# Exercise: screening crystals that contain magnesium by band gap

Which of 13 crystals that contain magnesium has a band gap of 3.017 eV, within 0.200 eV? The band gap is calculated with G0W0@PBE in VASP 6.6.1, one candidate at a time. These calculations start from structures that had already been relaxed with r2SCAN.

For each candidate, the mean atomic mass is known in advance. It is listed here.

```
candidate	structure	mean atomic mass (u)
MgO	wurtzite	20
MgSe	rock salt	52
CsMgBiH6	P3m1	41
BaMg2Bi2	P-3m1	121
MgSnS3	Cm	48
MgH2	Pnma	9
Ba2MgB2O6	R-3m	38
RbMgF3	cubic perovskite	33
MgZn2CdO4	Pm	41
Mg3CdTeS3	P3m1	51
Mg2ZnO3	P-3m1	27
Mg3Sb2	P-3m1	63
MgCdGeSnO6	R3	42
```

For crystals that contain magnesium, earlier results suggest that the band gap tends to be smaller when the mean atomic mass is higher. We let this guide the search. We start with CsMgBiH6. The calculation gives 4.651 eV. Since the value is too high, we look for a higher mean atomic mass. Mg3CdTeS3, at 51 u, gives 2.215 eV. Drawing a straight line through the last two points, we expect the target near a mean atomic mass of 48 u. The closest remaining candidate is MgSnS3, at 48 u, which yields 1.703 eV. Here the guide fails, since MgSnS3 moved away from the target. The mean atomic mass is only part of the story, so we keep searching. Since the value is too low, we look for a lower mean atomic mass. MgCdGeSnO6, at 42 u, gives 3.203 eV. After four runs, MgCdGeSnO6 reaches 3.203 eV, which meets the target.